Question: which of 13 crystals that contain nickel has a density of 8.3 g/cm³, within 0.1 g/cm³? The density is calculated for one candidate at a time, with EAM in LAMMPS 22 Jul 2025.

Known mean atomic masses of the candidates:

| candidate | mean atomic mass (u) |
|---|---|
| FeNi5Pt2 (P4/mmm) | 92.43 |
| Fe2CoNi (P3m1) | 57.33 |
| Al2Ni5Pt (I4/mmm) | 67.81 |
| Fe4Co3Ni (I4/mmm) | 57.36 |
| TiNiCu6 (Pmm2) | 60.98 |
| CoNiCu (I4mm) | 60.39 |
| Al2CoNi (I4/mmm) | 42.90 |
| Ni4Pd (C2/m) | 68.24 |
| FeNi3 (Pmmn) | 57.98 |
| ZrNi5 (F-43m) | 64.11 |
| Al4NiPt (I422) | 60.28 |
| Fe2Co3Ni3 (P4mm) | 58.07 |
| Ni3Cu4 (I4/mmm) | 61.47 |

Among crystals that contain nickel, a higher mean atomic mass mostly goes with a higher density, according to earlier results. The choice follows this.

First candidate: FeNi5Pt2, with a density of 13.3 g/cm³.

To bring the value down, CoNiCu is chosen (mean atomic mass 60.39 u, lower). Result: 8.9 g/cm³.

By a straight-line estimate the target lies at a mean atomic mass of about 56.02 u. Next is Fe2CoNi (57.33 u), the closest left: 8.4 g/cm³.

This crystal fits the target, and the search ends after three runs.